Finding the biaxial strain in the (001) plane at which Si3Ge4Sn (P-43m) reaches a target density

Calculations with PBE in CP2K are used to find the biaxial strain in the (001) plane at which the density of Si3Ge4Sn (P-43m) equals 4.25 g/cm³ to within 0.01 g/cm³. Only the settings -2, -1, 0, +1 and +2 % were available for the runs.

First, 0 % is tried, giving 4.28 g/cm³. It is known that stretching a crystal usually lowers its density. With the present value too high, the next run therefore uses +2 %, which yields 4.18 g/cm³.

Linear estimation from the last two runs gives about +0.6 %. Of the available settings, +1 % lies nearest, and it yields 4.23 g/cm³. The search ends without a match. Between 0 % and +1 %, which are neighbours among the available settings, the result passes the target of 4.25 g/cm³, yet both values stay outside the tolerance. Of the two, +1 % comes closest, at 4.23 g/cm³, and linear interpolation places the target near +0.6 %.